Target: a surface energy of 0.784 J/m², within 0.080 J/m², among 10 films with (311) faces. Candidates are computed one by one using PET-MAD-S 1.6 in UPET.

Earlier calculations give the mean nearest-neighbour distance of each candidate:

```
candidate	crystal structure	film	mean nearest-neighbour distance (Å)
Ir(311)	fcc	3.5 Å	2.5532
SrF2(311)	fluorite	10.6 Å	2.3703
Cu3Pt(311)	Cu3Au type	4.4 Å	2.4971
Al2Ru(311)	antifluorite	12.2 Å	2.4426
Mg(311)	fcc	8.1 Å	3.0917
Rh(311)	fcc	4.6 Å	2.4593
Mn(311)	fcc	13.6 Å	2.3266
Ru(311)	fcc	4.6 Å	2.3573
Ag(311)	fcc	4.9 Å	2.7899
Ta(311)	bcc	3.5 Å	2.6233
```

For films with (311) faces, earlier results mostly pair a larger mean nearest-neighbour distance with a lower surface energy, and this guides the search.

1. The search begins with Rh(311), at 2.681 J/m².
2. Since the value is too high, we pick Ag(311) with its larger mean nearest-neighbour distance (2.7899 Å) and obtain 1.086 J/m².
3. Above the target, hence Mg(311) next, whose mean nearest-neighbour distance of 3.0917 Å is larger. Result: 0.826 J/m².

This lies close enough to the target of 0.784 J/m², which makes this crystal the answer.